# Finding the strain along [1-100] under uniaxial stress at which MoN2 (P6_3/mmc) reaches a target minimum direct gap

The minimum direct gap of MoN2 (P6_3/mmc) is to be brought to 1.34 eV, within 0.01 eV, by choosing the strain along [1-100] under uniaxial stress. The calculations use SIESTA 5.4.2 with LDA. Calculations can be done at 0, +0.8, +1.6 and +2.4 % and at no other setting.

Starting at 0 %, the result is 1.37 eV.

A value that is too high at the outermost setting leaves a single direction open. The search therefore continues with +0.8 % and obtains 1.34 eV. The result lies close enough to 1.34 eV, so the search stops after two runs.